### Finding the biaxial strain in the (001) plane for a target maximum zone-centre phonon frequency without LO shift in Si7Ge (P-43m)

At which biaxial strain in the (001) plane does the maximum zone-centre phonon frequency without LO shift of Si7Ge (P-43m) come to 509.63 cm⁻¹, within 1.00 cm⁻¹? This is answered with calculations in GPAW 26.7.0, using PBE. Calculations are available only at -3.6, -2.4, -1.2 and 0 %.

A first calculation at 0 % yields 491.44 cm⁻¹. The first run was made at a setting at one end of the range, and its value was too low, so only settings on one side remain. The next run therefore uses -1.2 %, which gives 500.32 cm⁻¹. A linear estimate from the last two runs puts the target near -2.5 %. The closest setting that can be used is -2.4 %. The run there gives 509.29 cm⁻¹. The result falls inside the tolerance. The search is complete.